Searching among crystals that contain silicon for a crystal with a target density

The density is to be calculated with PBE in GPAW 26.7.0, one crystal at a time, until one of 10 crystals that contain silicon is found with a value of 5.984 g/cm³, within 0.300 g/cm³. The mean atomic mass of each candidate is already known and is listed below.

| candidate | structure | mean atomic mass (u) |
|---|---|---|
| ZnIr2Si2 | P-3m1 | 101 |
| Ni3Pd3Si2Ge | P-6 | 69 |
| In2SiGeO7 | Cm | 40 |
| NiPdSiGe | Pm | 66 |
| Si5Ge6Sn | Cm | 58 |
| Co6NiPtSi8 | R3 | 52 |
| WSiGe | Fmm2 | 95 |
| Ti5Si3 | I4/mcm | 40 |
| Cd2SiGeO6 | R3 | 42 |
| Ti2SiGe3 | C2 | 57 |

For crystals that contain silicon, earlier results suggest that the mean atomic mass and the density mostly rise together. Candidates with a higher mean atomic mass are therefore expected to have a higher density.

Starting with Ni3Pd3Si2Ge, the calculated density is 8.767 g/cm³. The value is too high. We move to a lower mean atomic mass and take Cd2SiGeO6 (42 u), which gives 6.206 g/cm³. With this the search is complete. This crystal meets the target of 5.984 g/cm³ within the tolerance.